Which of 11 crystals that contain zinc has a formation energy of -1.657 eV/atom, within 0.060 eV/atom? We calculate the formation energy one candidate at a time with PBE in Quantum ESPRESSO 7.5. Earlier calculations provide the following mean nearest-neighbour distances for the candidates.

| candidate | structure | mean nearest-neighbour distance (Å) |
|---|---|---|
| Zn3SiO5 | R3m | 1.821 |
| MgZnCd2O4 | Pm | 2.046 |
| ZnNi2PdSb4 | P2/m | 2.639 |
| ZnGa2Te4 | I-4 | 2.675 |
| ZnAl | CsCl type | 2.765 |
| ZnCuO2 | F-43m | 1.972 |
| SrZn2As2 | P-3m1 | 2.681 |
| ZnNi | CsCl type | 2.500 |
| Mg2ZnCdAgAu | P-6m2 | 2.764 |
| Ba2ZnGeO5 | Pmm2 | 2.051 |
| Mg2ZnHgO4 | P4mm | 2.077 |

Earlier results for crystals that contain zinc show that those with a larger mean nearest-neighbour distance mostly have a higher formation energy, which guides our choice among them.

1. The first candidate is ZnAl, with a formation energy of 0.130 eV/atom.
2. The value is above the target. The next candidate should have a smaller mean nearest-neighbour distance. Zn3SiO5 has 1.821 Å, and it gives -1.686 eV/atom.

The target is met by Zn3SiO5, with -1.686 eV/atom, after two runs.